**Which of the crystals of space group P-3m1 that contain silicon has the wanted density**

We search 11 crystals of space group P-3m1 that contain silicon for one with a density of 2.61 g/cm³, within 0.20 g/cm³. Each candidate is calculated separately with PBEsol in the unnamed code. We already have the mean atomic mass for each crystal, listed below.

| candidate | mean atomic mass (u) |
|---|---|
| HfSiO4 | 45 |
| SrMg2Si2 | 38 |
| ZrSiO4 | 31 |
| Ir3Si2 | 127 |
| Co2RuSi6 | 43 |
| AlCo2Si2 | 40 |
| YTi2Si2 | 48 |
| Co2PtSi6 | 53 |
| TiSiO4 | 23 |
| Ti4In2SiO | 58 |
| YZn2Si2 | 55 |

Earlier results for crystals of space group P-3m1 that contain silicon show that a higher mean atomic mass mostly goes with a higher density. This guides the choice. We start with Co2PtSi6, which gives 6.55 g/cm³. Too high. Next is TiSiO4, whose mean atomic mass is lower, at 23 u. The result is 1.92 g/cm³. A line through the last two points suggests a mean atomic mass of roughly 27 u. Among those left, ZrSiO4 is closest at 31 u and gives 2.26 g/cm³. Too low. Next is SrMg2Si2, whose mean atomic mass is higher, at 38 u. The result is 2.52 g/cm³. This crystal fits, and the search is done after four runs.